## A search among crystals with the fluorite structure for a given band gap

Which of 10 crystals with the fluorite structure has a band gap of 4.24 eV, within 0.30 eV? To find out, we calculate the band gap of one candidate after another with PBE+D3(BJ) in the unnamed code.

For each candidate, the volume per atom is already known from previous calculations. The values are:

```
candidate  volume per atom (Å³)
NiSi2                     12.99
CaF2                      13.64
MgH2                       8.56
PbF2                      17.66
CoSi2                     12.44
CdF2                      13.45
BaF2                      19.93
ZrO2                      10.97
HfO2                      10.88
SrCl2                     28.08
```

The choice of candidates is guided by earlier results for crystals with the fluorite structure, in which a larger volume per atom mostly came with a larger band gap. For ZrO2, the first crystal calculated, the result is 3.36 eV. To bring the value up, we go to a larger volume per atom. The candidate NiSi2, at 12.99 Å³, gives 0.00 eV. Contrary to the rule of thumb, NiSi2 lies further from the target than before. So the volume per atom does not decide alone, and we go on. To bring the value up, we go to a larger volume per atom. The candidate BaF2, at 19.93 Å³, gives 6.84 eV. Following a straight line through the last two results, the target should lie near a volume per atom of 17.29 Å³. The closest remaining candidate, PbF2 at 17.66 Å³, gives 4.43 eV. This crystal is the one sought, and the search ends with four runs in total.